**Searching crystals of space group P4mm that contain nitrogen for a crystal of given elastic constant C11**

I looked for a crystal among 8 crystals of space group P4mm that contain nitrogen whose elastic constant C11 is 337.53 GPa to within 5.00 GPa, computing one at a time with SevenNet-0 in SevenNet 0.13.0.

Each candidate's formation energy, from earlier calculations:

| candidate | formation energy (eV/atom) |
|---|---|
| HfV3CN3 | -1.0421 |
| ZrHfTi2N4 | -1.7650 |
| HfW2MoN2 | -0.5804 |
| HfVW2N2 | -0.6990 |
| Nb2Cr2CN | -0.5810 |
| HfTi2MoN4 | -1.3666 |
| HfTi3CN3 | -1.6059 |
| Sc2Al3GaN6 | -1.2139 |

Earlier results for crystals of space group P4mm that contain nitrogen show that a higher formation energy mostly goes with a lower elastic constant C11, which guides the choice here. First candidate HfTi3CN3, result 484.12 GPa. Since the value is too high, the next candidate is HfW2MoN2, whose formation energy is higher (-0.5804 eV/atom). Result: 335.79 GPa. It matches 337.53 GPa, which ends the search after two runs.